We search 11 crystals that contain cadmium for a longitudinal speed of sound of 5.2 km/s, within 0.1 km/s, running rev-vdW-DF2 in VASP for one candidate at a time. The candidates and their mean nearest-neighbour distance, as found in earlier calculations, are these:

```
candidate    structure  mean nearest-neighbour distance (Å)
Cd2TeSe         P4/mmm                                2.946
Cd3Te2Se         P-3m1                                2.953
CdSe          wurtzite                                2.664
CdFeO2          P4/mmm                                2.070
CdTe          wurtzite                                2.843
CdO          rock salt                                2.372
Mg2CdSnO4           Pm                                2.100
CdSe         rock salt                                2.851
CdO           wurtzite                                2.210
CdSe       zinc blende                                2.665
CdSe         NiAs type                                2.863
```

Earlier results for crystals that contain cadmium show that those with a larger mean nearest-neighbour distance mostly have a lower longitudinal speed of sound. We use this to guide the choice.

For CdSe (zinc blende), the first crystal calculated, the longitudinal speed of sound is 3.5 km/s. The result is below the target, which points to a crystal with a smaller mean nearest-neighbour distance. For CdFeO2, with a mean nearest-neighbour distance of 2.070 Å, the value obtained is 5.1 km/s. This is the crystal we were looking for, so the search ends here.